Calculations with PBE+D3(BJ) in VASP are used to determine the biaxial strain in the (0001) plane at which W2Mo2Se5S3 (P3m1) attains a strain normal to the plane of -0.34 %, to within 0.06 %. The calculations, however, can be carried out only at the settings -1.6, -0.8, +0.8 and +1.6 %, and the answer must therefore be sought among these values.

A first calculation at -1.6 % yields 0.59 %. It is known that a crystal that is stretched in a plane usually gets thinner across it. With the current value too high, this fixes the side on which the search must continue, and the run with +0.8 % returned -0.30 %. That is close enough to -0.34 %, so no further run is needed.